The density of PtSnS4 (P2/m) is to be brought to 6.59 g/cm³, within 0.02 g/cm³, by adjusting the pressure. Each run is a vdW-DF-cx calculation in SIESTA 5.4.2. Only the settings 0, 1, 2 and 4 GPa may be used for the runs.

At 2 GPa, the starting point, the result is 6.36 g/cm³. Given that pressure raises the density, a value that is too low points towards 4 GPa. The run at that setting gives 6.58 g/cm³. That result lies within the tolerance, and the search is complete.